Exercise: which of 12 crystals that contain ruthenium has a density of states near the Fermi level of 0.168 states/eV per atom, within 0.020 states/eV per atom? The density of states near the Fermi level is calculated with SCAN in VASP, one candidate at a time. The atomic positions and cells had already been relaxed with r2SCAN. We start from the mean atomic mass, which is known for all candidates:

| candidate | mean atomic mass (u) |
|---|---|
| HfNiRuSi2 (Cccm) | 78.9 |
| TaAlRhRu (P4mm) | 103.0 |
| NaLaRu2O6 (P4/mmm) | 46.0 |
| TiTaRu2 (Heusler) | 107.7 |
| CoRuSi4 (R-3m) | 45.4 |
| HfRuWC (P-6m2) | 118.9 |
| TaCo3Ru3W (P4mm) | 105.6 |
| CoPt2RuSi4 (Pm) | 82.8 |
| PtRuSiGe (Pm) | 99.2 |
| ZrHfRuN3 (P3m1) | 68.8 |
| HfTiRu2N2 (Pm) | 76.1 |
| Al2RhRu (Heusler) | 64.5 |

Among crystals that contain ruthenium, a higher mean atomic mass mostly goes with a higher density of states near the Fermi level. This is known from earlier results, and it guides our choice.

We start with TaCo3Ru3W. The result is 0.725 states/eV per atom. We are too high. A crystal with a lower mean atomic mass should help. NaLaRu2O6 has 46.0 u and gives 0.180 states/eV per atom. This crystal is the one we were looking for.